To find which of 14 crystals that contain aluminium reaches a maximum zone-centre phonon frequency without LO shift of 720 cm⁻¹ to within 20 cm⁻¹, candidates were calculated in turn using r2SCAN as implemented in the unnamed plane-wave code.

For all candidates, the mean atomic mass is known beforehand, as shown below.

```json
[
  {"candidate": "AlCuAg", "structure": "half-Heusler", "mean atomic mass (u)": 66.1},
  {"candidate": "InAlSb2", "structure": "P3m1", "mean atomic mass (u)": 96.3},
  {"candidate": "TaAlO4", "structure": "Pbcn", "mean atomic mass (u)": 45.3},
  {"candidate": "Al2Ga4P3N3", "structure": "P3m1", "mean atomic mass (u)": 39.0},
  {"candidate": "AlPt3", "structure": "Cu3Au type", "mean atomic mass (u)": 153.1},
  {"candidate": "AlIn3Sb4", "structure": "P-43m", "mean atomic mass (u)": 107.3},
  {"candidate": "Al2CoRu", "structure": "Heusler", "mean atomic mass (u)": 53.5},
  {"candidate": "BeAl2SiAs4", "structure": "I-42m", "mean atomic mass (u)": 48.8},
  {"candidate": "Al2In3As5", "structure": "I-4m2", "mean atomic mass (u)": 77.3},
  {"candidate": "NbAl2Ni", "structure": "I4/mmm", "mean atomic mass (u)": 51.4},
  {"candidate": "Al2TeSe4", "structure": "I4/m", "mean atomic mass (u)": 71.1},
  {"candidate": "LaAl3Hg", "structure": "I4mm", "mean atomic mass (u)": 84.1},
  {"candidate": "AlGaS5", "structure": "I-4", "mean atomic mass (u)": 36.7},
  {"candidate": "AlGa2In3As6", "structure": "P3m1", "mean atomic mass (u)": 80.0}
]
```

In earlier results for crystals that contain aluminium, the maximum zone-centre phonon frequency without LO shift mostly falls as the mean atomic mass rises, and this relation guided which candidate came next.

Starting with Al2In3As5, the calculation gives a maximum zone-centre phonon frequency without LO shift of 363 cm⁻¹. Too low a value calls for a lower mean atomic mass, so Al2Ga4P3N3, with 39.0 u, follows and gives 731 cm⁻¹. Its result meets the target of 720 cm⁻¹ within the tolerance, which identifies it as the crystal sought.